For SiSnPb2Sb4 (I-4), the aim is a volume per atom of 27.070 Å³ within 0.090 Å³. The pressure is varied, and each setting is calculated with HSE06 in VASP 6.6.1. Only the settings 0, 1.5, 3 and 4.5 GPa were available for the runs.

We begin at 0 GPa, which yields 27.699 Å³.
Because pressure lowers the volume per atom, a result that is too high tells us which side of the range to try next. We therefore choose 3 GPa and obtain 26.414 Å³.
A straight line through the last two runs reaches the target at about 1.5 GPa. The nearest available setting is 1.5 GPa, which gives 27.015 Å³.
The search is therefore complete after three runs.

The table below lists all runs described above, in the order in which they were made.

```
pressure (GPa)  volume per atom (Å³)
0                             27.699
3                             26.414
1.5                           27.015
```